**Which of the crystals of two elements has the wanted Young's modulus**

Which of 10 crystals of two elements has a Young's modulus of 37 GPa, within 6 GPa? We calculate the Young's modulus for one candidate at a time with PET-OMat-S in UPET.

Each candidate's mean nearest-neighbour distance, taken from earlier calculations:

```
candidate    structure  mean nearest-neighbour distance (Å)
ZnO           wurtzite                                 2.00
AgSn3           I4/mmm                                 3.27
Cu3Ru             Pmmm                                 2.49
Ge5Pb3            P3m1                                 2.63
Co2Ni           I4/mmm                                 2.46
InN           wurtzite                                 2.18
Fe3Ge            Fm-3m                                 2.47
AlCu3            Fm-3m                                 2.52
CoGe2           I4/mcm                                 2.52
CaNi2      cubic Laves                                 2.68
```

In crystals of two elements, a larger mean nearest-neighbour distance tends to come with a lower Young's modulus. Earlier results show this, and it steers the next pick.

First comes Cu3Ru, with a result of 146 GPa. This lies above the target. We move to a larger mean nearest-neighbour distance and pick CaNi2 (2.68 Å). It gives 111 GPa. The result exceeds the target, so a larger mean nearest-neighbour distance is needed. AgSn3 has 3.27 Å and gives 15 GPa. This search found nothing. The target was 37 GPa. Read with the search rule, the results so far put the mean nearest-neighbour distance of the wanted crystal between 2.68 Å and 3.27 Å. No remaining candidate has a mean nearest-neighbour distance in that range. The nearest result was 15 GPa, for AgSn3.